The shear strain between [010] and [100] at which the minimum direct gap of Al5GaSb6 (Pm) reaches 0.69 eV, within 0.01 eV, was determined by calculations with PBEsol in VASP. The answer has to be looked for among 0, +1.12, +2.25 and +3.38 %, since runs are possible at these settings only.

First, a run at 0 % was made, giving 0.81 eV.

Since the first run already used an extreme setting and its value came out too high, the search could only continue in one direction. The next run was made at +2.25 %, which gave 0.73 eV.

A straight line through the last two runs reaches the target at about +3.4 %. The nearest available setting, +3.38 %, was run next and gave 0.69 eV.

With this result the target of 0.69 eV is reached within the tolerance, and the search was ended after three runs.